A band gap of 1.696 eV, to within 0.100 eV, is wanted from among 9 crystals of three elements. The band gap is worked out in VASP 6.6.1 with MGGAC, one crystal at a time. Before these calculations, each structure was relaxed using r2SCAN+D3(BJ).

Each candidate's mean atomic mass is known beforehand. The values are as follows.

| candidate | mean atomic mass (u) |
|---|---|
| H8Se3C16 (P2_12_12_1) | 16.19 |
| ZrSiS4 (P2/m) | 41.26 |
| AlPS4 (I222) | 31.03 |
| SiSeS (P2/m) | 46.37 |
| Sb2Te2Se (P-1) | 115.54 |
| GeSeS (P2/m) | 61.22 |
| H8C16O3 (P2_12_12_1) | 9.19 |
| SnSeS (P2/m) | 76.58 |
| InPS4 (I222) | 45.67 |

Earlier results for crystals of three elements show that those with a higher mean atomic mass mostly have a smaller band gap. This guides the choice here, though the rule is drawn from crystals of three elements only.

For Sb2Te2Se, the first candidate, the band gap is 0.620 eV.

That is too low, so next comes a crystal with a lower mean atomic mass: SnSeS, at 76.58 u. It gives 1.652 eV.

That result meets the target of 1.696 eV, and the search stops after two runs.